### Choosing among crystals that contain silver by formation energy

This example searches among 12 crystals that contain silver. The goal is a formation energy of −1.39 eV/atom, within 0.09 eV/atom. Each run calculates one candidate with PBE+U in VASP 6.6.1. Each candidate comes with a known mean atomic mass, shown in the table.

<table>
<tr><th>candidate</th><th>structure</th><th>mean atomic mass (u)</th></tr>
<tr><td>V3ZnAg4O8</td><td>C2/m</td><td>49</td></tr>
<tr><td>SrFeAgF6</td><td>P-31c</td><td>41</td></tr>
<tr><td>NiAg2O2F</td><td>P-3m1</td><td>54</td></tr>
<tr><td>LiNiAgF4</td><td>P4_122</td><td>36</td></tr>
<tr><td>Hf2FeAgF11</td><td>C2/m</td><td>49</td></tr>
<tr><td>Gd5AgS8</td><td>I-4</td><td>82</td></tr>
<tr><td>Na5Mn3AgO6</td><td>C2/c</td><td>32</td></tr>
<tr><td>Eu2Ga10AgSi2</td><td>P4/nbm</td><td>78</td></tr>
<tr><td>CrAgAuO3</td><td>C2/c</td><td>67</td></tr>
<tr><td>Ti2MnAgF10</td><td>Fddd</td><td>32</td></tr>
<tr><td>MnAg2GeO4</td><td>Pc</td><td>51</td></tr>
<tr><td>Ni2AgSbO4</td><td>P4/nmm</td><td>51</td></tr>
</table>

What do earlier results tell us? For crystals that contain silver, the formation energy is mostly higher when the mean atomic mass is higher. We pick candidates with this in mind.

The search begins with Ti2MnAgF10, which gives −3.23 eV/atom. The result lies below the target. So we turn to NiAg2O2F, which has a higher mean atomic mass of 54 u. Its value is −0.87 eV/atom. This is too high. So we pick a crystal with a lower mean atomic mass: V3ZnAg4O8, with 49 u. It gives −1.64 eV/atom. We are too low. A crystal with a higher mean atomic mass should help. MnAg2GeO4 has 51 u and gives −1.41 eV/atom. So this is the crystal we wanted. The search took four runs.